## Screening films that contain niobium for a target density of states near the Fermi level

Task: among 10 films that contain niobium, find one with a density of states near the Fermi level of 0.404 states/eV per atom ± 0.020 states/eV per atom. Each candidate is calculated separately with PBEsol in Quantum ESPRESSO.

The candidates and their mean nearest-neighbour distances, as obtained in earlier calculations:

| candidate | crystal structure | film | mean nearest-neighbour distance (Å) |
|---|---|---|---|
| ZrHfNbN3(010) | Imm2 | 8.9 Å | 2.1817 |
| NbP(11-20) | WC type | 11.5 Å | 2.4880 |
| Nb2WMo(010) | Cmmm | 4.5 Å | 2.6175 |
| Nb3CN2(001) | Immm | 14.1 Å | 2.1386 |
| TaNb3N4(100) | Imm2 | 7.4 Å | 2.0906 |
| TiNbCu2(110) | P4mm | 8.8 Å | 2.5486 |
| TaNbC2(100) | C2/m | 4.4 Å | 2.1340 |
| NbVN2(11-20) | P-6m2 | 7.1 Å | 2.0174 |
| HfTiNbC3(110) | I4mm | 6.7 Å | 2.1511 |
| NbIrSi(010) | Pnma | 7.6 Å | 2.4545 |

Earlier results for films that contain niobium show that those with a larger mean nearest-neighbour distance mostly have a higher density of states near the Fermi level. This guides the choice of candidates. First run: NbIrSi(010), giving 0.785 states/eV per atom. The value exceeds the target, so the next candidate has a smaller mean nearest-neighbour distance. HfTiNbC3(110), at 2.1511 Å, gives 0.254 states/eV per atom. A straight line through the last two results gives a target mean nearest-neighbour distance of about 2.2368 Å. ZrHfNbN3(010), at 2.1817 Å, is the closest one left and yields 0.407 states/eV per atom. This is the crystal that was looked for. Total: three runs.